Here's the question: at which biaxial strain in the (001) plane does the volume per atom of HfTiSi2 (Pmc2_1) reach 16.53 Å³, to within 0.03 Å³? We answer it with PBE calculations in Quantum ESPRESSO. Our options for the calculation are -1, 0, +1 and +2 %. Any answer has to be one of these.

At 0 %, the first calculation comes out at 16.16 Å³. So far the result is too low. We know that stretching a crystal usually gives it more volume. That points us to +1 %, which comes out at 16.34 Å³. From a linear estimate based on the last two runs, the target should be near +2.1 %, so the next run is at +2 %, the nearest available, giving 16.53 Å³. That is within the tolerance, so we stop.